# The volume per atom of Sr2HfTiO6 (Amm2) as a function of the biaxial strain in the (001) plane

We seek the biaxial strain in the (001) plane at which Sr2HfTiO6 (Amm2) attains a volume per atom of 13.096 Å³, within 0.020 Å³, using PBE calculations in VASP. Calculations are, however, available only at -3, -2, -1 and 0 %, so the answer must be drawn from these settings alone.

At −3 %, the calculation yields 12.929 Å³. −2 % is the setting taken next. The reasoning is straightforward: the value is at present too low, and stretching a crystal usually gives it more volume. At −2 % the calculation gives 13.091 Å³. With the target met to within the tolerance, nothing further is required.